This search looks for the biaxial strain in the (10-10) plane that brings the minimum direct gap of Zn5TeSe2S2 (R3m) to 0.304 eV (tolerance 0.020 eV). Calculations use revPBE in SIESTA. Structures come from an earlier relaxation with PBE. The available settings are limited to 0, +0.8, +1.6 and +2.4 %, and the answer must be sought among these.

We started at 0 % and got 0.529 eV. Since the first run already used an extreme setting and its value was too high, the search can only move one way. +1.6 % is next and gives 0.305 eV. That matches 0.304 eV within the tolerance. Search finished.